### Which of the crystals of space group Imm2 has the required density

The task is to find which of 12 crystals of space group Imm2 has a density of 5.1 g/cm³, within 0.1 g/cm³. The density is computed with PBE in CP2K, one candidate at a time.

Each candidate's mean atomic mass is known beforehand and appears in the table below.

\begin{tabular}{lr}
\hline
candidate & mean atomic mass (u) \\
\hline
Ga3SbAs2 & 80.1 \\
Ca2MgHgPd & 82.3 \\
Cd2ReC2 & 87.0 \\
ScAlGaN3 & 30.6 \\
CaZrGa2Si2 & 54.5 \\
In3As2N & 84.7 \\
Nb2AsP & 72.9 \\
ZrSi2GeO8 & 29.0 \\
Al3SbAs2 & 58.8 \\
In3SbAs2 & 102.7 \\
In2BSb2P & 85.8 \\
AlInSbAs3 & 81.4 \\
\hline
\end{tabular}

Earlier results for crystals of space group Imm2 show that those with a higher mean atomic mass mostly have a higher density. We use this to guide the choice of the next candidate.

1. The first candidate is Cd2ReC2, and its density comes out at 7.4 g/cm³.
2. Too high. We move to a crystal with a lower mean atomic mass, namely ScAlGaN3 (30.6 u), which gives 5.1 g/cm³.

This crystal falls within the tolerance of the target, so the search ends with it.